Suppose we want the volume per atom of Ga (Cmce) to be 20.761 Å³, within 0.030 Å³. At which biaxial strain in the (100) plane does this happen? We find out through calculations with PBE, run in GPAW 26.7.0. Only 0, +1.2, +2.4 and +3.6 % are available as settings for the runs, and any answer must be chosen from among them.

At 0 %, the starting point of the search, the result is 20.532 Å³.

With a value that is too low, we can use what physics tells us to pick the next setting. In this case stretching a crystal usually gives it more volume, which points toward +2.4 %, and that setting gives 20.959 Å³.

From a linear estimate based on the latest two runs, the target should be reached at about +1.3 %. We choose +1.2 % as the nearest setting and obtain 20.744 Å³.

That result is close enough to the target, 20.761 Å³, and the search ends after three runs.